Dependence of the mean nearest-neighbour distance of MgHgTe2 (I-42d) on pressure

At which pressure does the mean nearest-neighbour distance of MgHgTe2 (I-42d) come to 2.765 Å, within 0.003 Å? We answer this with r2SCAN calculations in the unnamed plane-wave code. Calculations are available only at 0, 1, 2 and 3 GPa.

At 3 GPa, the first calculation yields 2.744 Å. The value so far is too low. Since pressure usually brings the atoms closer together, the next run used 2 GPa, which gave 2.764 Å. The result meets the target of 2.765 Å within the tolerance, ending the search after two runs.